### Which of the films with (100) faces comes closest to a target ionisation energy

The question is which of 11 films with (100) faces has an ionisation energy of 7.01 eV, within 0.20 eV. The ionisation energy is calculated with PBE in CP2K 2026.2, one candidate at a time. All calculations start from structures already relaxed with PBEsol. Earlier calculations give the band gap of every candidate, listed below.

```
candidate       crystal structure             film  band gap (eV)
YSc2InN4(100)               I-4m2            4.6 Å          0.996
Al5Sb2P3(100)               I-4m2            8.1 Å          0.612
In3As2N(100)                 Imm2            6.0 Å          0.670
HfTiO4(100)                  P2_1            4.9 Å          2.746
SiGe3Sn2(100)                Imm2  8.3 Å, H-capped          0.487
LaNbSi2O8(100)              I-4m2            3.4 Å          1.210
BaMgGe(100)                P4/nmm            4.6 Å          0.267
GeO2(100)                P4_2/mnm            8.8 Å          2.053
CdPb3Te4(100)                C2/m           14.6 Å          0.814
SiGe2Sn(100)               Pmn2_1  8.2 Å, H-capped          1.125
GeSnO4(100)                  Cmmm           12.9 Å          0.628
```

The choice is guided by a trend seen in earlier results for films with (100) faces: a larger band gap mostly goes with a higher ionisation energy.

First up is In3As2N(100), which gives 4.96 eV. To bring the value up, GeO2(100) is next, as its band gap is larger (2.053 eV). The result is 8.53 eV. Based on a straight line through the previous two results, a band gap of about 1.464 eV should do it. That makes LaNbSi2O8(100) (1.210 eV) the best choice left, and it gives 6.74 eV. So the search ends without a match. Going by the results so far and the rule that guided the search, the crystal we want should have a band gap between 1.210 eV and 2.053 eV, but none of the untried candidates lies in that window. The closest I got was LaNbSi2O8(100), at 6.74 eV.